The question is which of 9 crystals that contain mercury has a band gap within 0.1 eV of 1.6 eV. HSE06 calculations in VASP 6.6.1 are done for one candidate at a time. The geometries were taken from earlier relaxations with PBEsol. The mean atomic mass of each candidate is already known and is listed below.

| candidate | structure | mean atomic mass (u) |
|---|---|---|
| HgPbSeS | Pmm2 | 130 |
| Mg2ZnHgTe3S | Pmm2 | 91 |
| Zn2CdHgTe2Se2 | Pmm2 | 107 |
| ZnCd2HgTe4 | Cm | 125 |
| CaZrHg2S4 | Pc | 83 |
| CdHg2Te3 | Cm | 149 |
| Hg3Pb3TeSe2S3 | P31m | 134 |
| Mg3HgSe2S2 | P3m1 | 62 |
| NiHgF3 | cubic perovskite | 63 |

For crystals that contain mercury, earlier results indicate that the band gap is mostly smaller when the mean atomic mass is higher. This rule guided the next choice. Starting with HgPbSeS, the calculated band gap is 1.0 eV. The value is under the target. Next is Zn2CdHgTe2Se2, whose mean atomic mass is lower, at 107 u. The result is 1.1 eV. Since the value is too low, the next candidate should have a lower mean atomic mass. Mg2ZnHgTe3S (91 u) is chosen and gives 1.4 eV. A straight line through the last two results puts the target at a mean atomic mass of about 80 u. Of the candidates left, CaZrHg2S4 comes nearest, with 83 u, and it gives 1.6 eV. This crystal is therefore the one that was looked for.